Picking from crystals that contain tantalum a crystal with the right minimum direct gap

Here is the search for a minimum direct gap of 3.18 eV, within 0.10 eV, among 12 crystals that contain tantalum. The minimum direct gap was calculated for one candidate at a time, with PW91 in VASP 6.6.1.

The table below gives the volume per atom for each candidate, taken from earlier calculations.

| candidate | volume per atom (Å³) |
|---|---|
| LaTaO4 (P-4m2) | 12.77 |
| KLiTaNbO6 (R3) | 12.78 |
| TaNbO5 (Pm) | 14.31 |
| ScTaPb2O6 (Fm-3m) | 13.70 |
| TaTlPb2O6 (Fm-3m) | 14.84 |
| Li2TaNbO6 (R3) | 10.95 |
| Li2TaNbSe6 (R3) | 22.47 |
| TaSbO5 (Pm) | 14.14 |
| LiTaNbHO6 (R3) | 9.87 |
| NaLiTaNbO6 (R3) | 11.66 |
| TaMnAlCo (F-43m) | 13.11 |
| TaPb2BiO6 (Fm-3m) | 15.84 |

Within crystals that contain tantalum, earlier results point to a smaller minimum direct gap for those with a larger volume per atom in most cases, so I used that as a guide.

The search began with LaTaO4, giving 2.63 eV. Being below the target, this pointed towards a smaller volume per atom, so I took Li2TaNbO6 next, with a volume per atom of 10.95 Å³, and got 3.40 eV. A linear estimate from the last two points suggests a volume per atom of roughly 11.47 Å³. The closest remaining candidate is NaLiTaNbO6 at 11.66 Å³, which gave 3.22 eV. This crystal fits the target, so no further candidates needed checking.